Which strain along [100] under uniaxial stress gives Cd2TeSe (P4/nmm) a density of 7.31 g/cm³? A deviation of up to 0.01 g/cm³ is accepted. The density is calculated with PBEsol in GPAW. The available settings are -1.5, 0, +1.5 and +3 %. No others can be computed.

The first run, at 0 %, gives 7.28 g/cm³.

So far the result is too low. We know that stretching a crystal usually lowers its density. That points to -1.5 %, which gives 7.31 g/cm³. This meets the target, 7.31 g/cm³, within the tolerance. The search took two runs.